We look for the biaxial strain in the (001) plane at which the density of Ge2SnN4 (Imma) reaches 7.024 g/cm³, within 0.020 g/cm³, and answer this with r2SCAN+rVV10 calculations in the unnamed plane-wave code. We restrict the search to -2, -1, 0, +1 and +2 %, since the setup allows runs at these settings only.

We start at 0 % and get 6.944 g/cm³. The result so far is too low. Since stretching a crystal usually lowers its density, the search moves to -2 %, which gives 7.111 g/cm³. Drawing a straight line through the last two results, we expect the target at about -1.0 %. The closest setting we can use is -1 %, which gives 7.026 g/cm³. This is within the tolerance, so the search ends.